**Picking a crystal by mean nearest-neighbour distance from crystals of two elements**

Question: which of the 14 crystals of two elements has a mean nearest-neighbour distance of 2.7208 Å, within 0.0400 Å? I calculate the mean nearest-neighbour distance with PBE+D4 in VASP, one candidate at a time.

The candidates with their known mean atomic mass:

```json
[
  {"candidate": "CuCl2 (fluorite)", "mean atomic mass (u)": 44.82},
  {"candidate": "BaSe (rock salt)", "mean atomic mass (u)": 108.15},
  {"candidate": "AuBr (P4_2/ncm)", "mean atomic mass (u)": 138.44},
  {"candidate": "As2Se3 (R-3m)", "mean atomic mass (u)": 77.35},
  {"candidate": "Sb2Se3 (R-3m)", "mean atomic mass (u)": 96.09},
  {"candidate": "CaS (rock salt)", "mean atomic mass (u)": 36.07},
  {"candidate": "MgCl2 (CdI2 type)", "mean atomic mass (u)": 31.74},
  {"candidate": "GaP (wurtzite)", "mean atomic mass (u)": 50.35},
  {"candidate": "AlSb (wurtzite)", "mean atomic mass (u)": 74.37},
  {"candidate": "CsBr (rock salt)", "mean atomic mass (u)": 106.41},
  {"candidate": "InSb (wurtzite)", "mean atomic mass (u)": 118.29},
  {"candidate": "In2Se3 (R-3m)", "mean atomic mass (u)": 93.31},
  {"candidate": "Bi2Se3 (R-3m)", "mean atomic mass (u)": 130.97},
  {"candidate": "AlN (wurtzite)", "mean atomic mass (u)": 20.49}
]
```

Earlier results for crystals of two elements show that those with a higher mean atomic mass mostly have a larger mean nearest-neighbour distance. I use this to choose the next candidate.

Run 1 is MgCl2, giving 2.5033 Å.

The result is too low. Next is GaP, with a mean atomic mass of 50.35 u, which is higher. It gives 2.3492 Å.

The result for GaP moved away from the target, against the rule of thumb, so mean atomic mass is not all that counts. I carry on. Since the value is too low, I pick As2Se3, whose mean atomic mass is higher at 77.35 u. Result: 2.6577 Å.

That is below the target. I move to a higher mean atomic mass and take In2Se3 (93.31 u), which gives 2.7205 Å.

This crystal meets the target of 2.7208 Å, and the search is over.